## Which uniaxial strain along y gives ZnNi3N (Pm-3m) the wanted volume per atom

At which uniaxial strain along y does the volume per atom of ZnNi3N (Pm-3m) reach 10.51 Å³, within 0.02 Å³? We answer this with PBEsol calculations in the unnamed code. Runs are restricted to -1.47, 0, +1.19 and +2.96 %, and no other settings can be requested.

At 0 %, the calculation gives 10.22 Å³.

So far the result is too low. It is known that stretching a crystal usually gives it more volume, so +2.96 % is the next setting to try. It gives 10.52 Å³. This matches the target of 10.51 Å³ within tolerance. The search stops after two runs.